The question is at what biaxial strain in the (0001) plane the volume per atom of VN (NiAs type) equals 8.040 Å³, give or take 0.020 Å³. Each run is a PBEsol calculation in VASP 6.6.1. Calculations can be done at -3, -2, -1 and 0 % and at no other setting.

Run one is at 0 % and yields 8.429 Å³. We are too high at the moment. Since stretching a crystal usually gives it more volume, -2 % is the sensible next step. It comes out at 8.168 Å³. A straight line through the last two runs reaches the target at about -3.0 %. The nearest available setting is -3 %, which gives 8.036 Å³. This meets the target, and we stop.